The goal is a bulk modulus of 50.2 GPa, within 8.0 GPa, among 14 crystals of three elements. Each candidate is calculated in turn, using SevenNet-l3i5 in SevenNet.

The table below lists the volume per atom for each candidate, as known from earlier calculations.

\begin{tabular}{lr}
\hline
candidate & volume per atom (Å³) \\
\hline
Cs2Pb3Bi (R-3m) & 39.8 \\
GePb2C (P-4m2) & 26.0 \\
MgHgO2 (P3m1) & 15.3 \\
CrNiTe2 (Imm2) & 20.2 \\
Zr6NiGe2 (P-62m) & 19.9 \\
MnCo5Pt2 (I4/mmm) & 12.4 \\
Al5CuRu (P-6m2) & 15.0 \\
Ni3PdSi4 (Pm) & 12.9 \\
Co2Ni5Pt (P4/mmm) & 11.5 \\
Cu3Pd3Sn2 (Pmm2) & 15.6 \\
In5BiSb4 (R3m) & 37.4 \\
Ni8Si7Ge (R3) & 11.7 \\
FeCoB2 (Amm2) & 7.9 \\
GaIn4As5 (R3m) & 28.5 \\
\hline
\end{tabular}

For crystals of three elements, earlier results mostly pair a larger volume per atom with a lower bulk modulus. Candidates are picked with this in mind.

We start with Co2Ni5Pt, which gives 245.4 GPa. Too high. Moving to a larger volume per atom, we try In5BiSb4 (37.4 Å³) and get 38.6 GPa. Since the result falls short, the next pick has a smaller volume per atom: GaIn4As5 at 28.5 Å³, yielding 49.6 GPa. The search is therefore over: this crystal meets 50.2 GPa.